We want the biaxial strain in the (001) plane at which LiHO (P4/nmm) has an in-plane stress of 1.68 GPa, to within 0.20 GPa, and we find it with r2SCAN+D3(BJ) calculations in VASP 6.6.1. The possible settings are -2, -1, +1 and +2 %. Runs at other values are not an option.

The first run, at +1 %, gives 1.04 GPa. The value so far is too low. Since more stretching needs more tensile stress, the next setting to try is +2 %, which gives 1.76 GPa. That is close enough, and the search ends.